Which of 13 crystals that contain lead reaches a band gap of 0.991 eV, within 0.100 eV? evGW@r2SCAN calculations in VASP 6.6.1 test one candidate at a time. All crystal structures had been relaxed with another method, r2SCAN, before these runs. Already known for all candidates is the mean atomic mass:

```
candidate    structure  mean atomic mass (u)
HgPbS2           P-4m2                117.98
PbS          rock salt                119.63
TaAlPb2O6       P4/mmm                 71.83
PbCl2             Pnma                 92.70
HfSnPb2O6       P4/mmm                 80.76
ZrSnPb2O6       P4/mmm                 72.03
ZnPbSe2         Pmn2_1                107.63
Pb2SeS            R-3m                131.36
PbSe         rock salt                143.09
HgPb3S4          P-43m                118.80
PbS        zinc blende                119.63
Hg3PbS4          P-43m                117.15
Pb3Te2Se        I4/mmm                159.30
```

For crystals that contain lead, earlier results suggest that the band gap is mostly smaller where the mean atomic mass is higher, so the choice follows the mean atomic mass.

Starting with Pb3Te2Se, the calculated band gap is 0.726 eV. To go up, the next choice is PbSe, whose mean atomic mass of 143.09 u is lower. It gives 0.807 eV. From the last two results, a straight line points to a mean atomic mass near 106.27 u. ZnPbSe2 is nearest among those left, with 107.63 u, and gives 1.966 eV. A straight line through the last two results puts the target at a mean atomic mass of about 137.46 u. Of those left, Pb2SeS comes nearest (131.36 u) and gives 0.872 eV. The result is too low. Next comes PbS (rock salt), whose mean atomic mass is lower (119.63 u). It gives 0.892 eV. The result meets the target of 0.991 eV, which ends the search with this crystal.